Tuning the minimum direct gap of SiGe (zinc blende) by thickness of a hydrogen-capped film with (110) faces

The thickness of a hydrogen-capped film with (110) faces is sought at which the minimum direct gap of SiGe (zinc blende) comes to 3.57 eV, to within 0.06 eV. Runs use PBE0@PBE with GPAW. The geometries were relaxed with PBEsol prior to these calculations. The entries for this crystal cover 3.9, 5.9, 7.9 and 9.8 Å and no other settings.

The search begins at 9.8 Å with a result of 2.32 eV. A value below the target at the end of the range leaves only one direction open. The run with 5.9 Å comes next and gives 2.82 eV. The change was in the right direction but too small. A run further on, at 3.9 Å, gives 3.54 eV. This is within the tolerance of the target, and the search ends after three runs.